This search concerns 9 crystals of two elements, of which one with a density within 0.100 g/cm³ of 5.578 g/cm³ is to be found. Each candidate is evaluated separately in GPAW with r2SCAN.

Known values of the mean atomic mass for all candidates are given in the following table.

```
candidate    structure  mean atomic mass (u)
LiCd         CsCl type                  59.7
KSb2       cubic Laves                  94.2
Ti2Te3           P-31c                  95.7
SiGe9             Imm2                  68.2
Au3Pb             Pmmn                 199.5
TiC        zinc blende                  29.9
KP2        cubic Laves                  33.7
YN            P6_3/mmc                  51.5
WO3             P2_1/c                  58.0
```

For crystals of two elements, earlier results indicate that the density is mostly higher where the mean atomic mass is higher. The candidates are chosen on this basis.

The search begins with Au3Pb, giving 15.519 g/cm³. As the last result is too high, LiCd, with a lower mean atomic mass (59.7 u), was calculated next and gave 5.567 g/cm³. The target of 5.578 g/cm³ is thereby met within the tolerance, and this crystal is identified as the one sought.